**Share of Si replaced by Ga required for a chosen lattice parameter c in SiC (R-3m)**

The aim is to find the share of Si replaced by Ga at which SiC (R-3m) has a lattice parameter c of 15.8270 Å to within 0.0060 Å, using PET-MAD-S 1.6 in UPET. We can carry out calculations at 0, 3.85, 7.14 and 12.5 %, and at no other settings.

The run at 3.85 % comes out at 15.8567 Å. The value is above the target. With only one point the direction is unclear, so a second run at 0 % was made, giving 15.8255 Å.

That meets the tolerance, and the search finishes after two runs. For exactly 15.8270 Å, interpolation between the runs suggests about 0.19 %.